We look for the pressure that gives LiAlO2 (R-3m) a mean nearest-neighbour distance of 1.955 Å, within 0.002 Å, using PBE calculations in VASP. The available runs cover 0, 3, 6 and 12 GPa and nothing in between.

At 0 GPa, the first calculation yields 1.977 Å. So far the result is too high, and pressure usually brings the atoms closer together. That points the search toward 3 GPa, where the value becomes 1.966 Å. Drawing a straight line through the last two points puts the target near 6.0 GPa. The closest setting we can use is 6 GPa, and it yields 1.955 Å. This lies close enough to the target to end the search.